Here the task was to find, among 10 crystals that contain carbon, a crystal with a formation energy of -0.752 eV/atom (tolerance 0.040 eV/atom). We worked through them one by one with r2SCAN calculations in GPAW. Here is the mean nearest-neighbour distance for each candidate, as known from earlier calculations.

```
candidate  structure  mean nearest-neighbour distance (Å)
GeSiC2           R3m                               1.7736
TiTaNb2C4       P2/m                               2.2112
Ta3NbSiC3       Immm                               2.2461
Y3InC          Pm-3m                               2.6599
HfMoC2         P-4m2                               2.0572
NbVC2           Imma                               2.1466
V2AlC       P6_3/mmc                               2.1933
Nb4AlRuC2      P-3m1                               2.3358
WMoC2           R-3m                               2.1753
TaNbC2          C2/m                               2.2153
```

The choice was guided by earlier results for crystals that contain carbon, where those with a larger mean nearest-neighbour distance mostly had a lower formation energy.

Our first calculation was for GeSiC2 and gave a formation energy of 0.271 eV/atom. The value was too high. Next came Nb4AlRuC2, a crystal with a larger mean nearest-neighbour distance (2.3358 Å), and it gave -0.540 eV/atom. Since the result was above the target, we moved to a larger mean nearest-neighbour distance and took Y3InC (2.6599 Å), which gave -0.745 eV/atom. So this crystal was the one, and the search ended.